## IrO2 (rutile): steering its c-axis product of resistivity and mean free path with the biaxial strain in the (001) plane

Calculations with PBEsol in the unnamed code are used to find the biaxial strain in the (001) plane at which the c-axis product of resistivity and mean free path of IrO2 (rutile) comes to 15.710 ×10⁻¹⁶ Ω m², within 0.070 ×10⁻¹⁶ Ω m². The available runs cover 0, +0.8, +1.6 and +2.4 % and nothing in between.

A first run at 0 % returns 15.359 ×10⁻¹⁶ Ω m². The search began at one boundary of the settings, where the value proved too low. Moving to the only side left, it tries +0.8 % and finds 15.717 ×10⁻¹⁶ Ω m². The value meets the target of 15.710 ×10⁻¹⁶ Ω m² within the tolerance. The search is complete after two runs.